Finding the uniaxial strain along x that gives HfS2 (CdI2 type) a chosen volume per atom

For HfS2 (CdI2 type) I look for the uniaxial strain along x at which the volume per atom comes to 20.83 Å³, within 0.02 Å³, using PBEsol calculations in the unnamed code. For this question I work with the settings -3, -2, -1.5, -1, -0.5, 0, +1, +1.5, +2, +2.5 and +3 % only, because those are the ones at which a run can be done.

To start, I take +1 % and get 20.46 Å³. So far the result is too low, and I know that stretching a crystal usually gives it more volume. That points me to +1.5 %. It gives 20.56 Å³. If the value changed linearly, the target would be reached at about +2.85 %. The closest available setting is +3 %. It gives 20.87 Å³. The target lies between the results at +1.5 % and +3 %, so I try +2.5 %, which lies between the two. It gives 20.77 Å³. Between +2.5 % and +3 % there is no further setting to try, and the target 20.83 Å³ lies between their results. Neither result is within the tolerance. I take +3 % as the closest, giving 20.87 Å³, and estimate by a straight line that +2.80 % would hit the target.